Which of 10 crystals that contain phosphorus has a bulk modulus of 86.0 GPa, within 1.0 GPa? I calculate the bulk modulus with PBEsol in the unnamed plane-wave code, one candidate at a time.

Here is the mean nearest-neighbour distance of each candidate, as known from previous calculations.

| candidate | mean nearest-neighbour distance (Å) |
|---|---|
| Na7Ag2P3 (C2/m) | 2.57 |
| Zn2Ge2SbP3 (C2) | 2.37 |
| In5AsP3N (Imm2) | 2.46 |
| SrCaCd4P4 (C2/m) | 2.68 |
| Lu4Bi3P (Pm-3m) | 2.99 |
| Cu3AgGe4P4S4 (R3m) | 2.24 |
| Al4GaAsP4 (R3m) | 2.37 |
| Al2InAs2P (I-4m2) | 2.46 |
| AlIn2Sb2P (P3m1) | 2.59 |
| Ga5BP6 (Cm) | 2.19 |

To pick candidates, I rely on what earlier results show for crystals that contain phosphorus: those with a larger mean nearest-neighbour distance mostly have a lower bulk modulus.

Starting with Zn2Ge2SbP3, I find 73.1 GPa.

The result is below the target. I therefore choose Cu3AgGe4P4S4, with a smaller mean nearest-neighbour distance of 2.24 Å, and get 83.4 GPa.

I draw a straight line through the last two points and read off a mean nearest-neighbour distance of about 2.21 Å. Among those left, Ga5BP6 (2.19 Å) is nearest, and I get 93.9 GPa.

After three runs, I have not found the crystal I am looking for. The results so far and the rule that guided the search put its mean nearest-neighbour distance between 2.19 Å and 2.24 Å, but none of the candidates I have not yet tried falls in that range. The closest result was for Cu3AgGe4P4S4, at 83.4 GPa.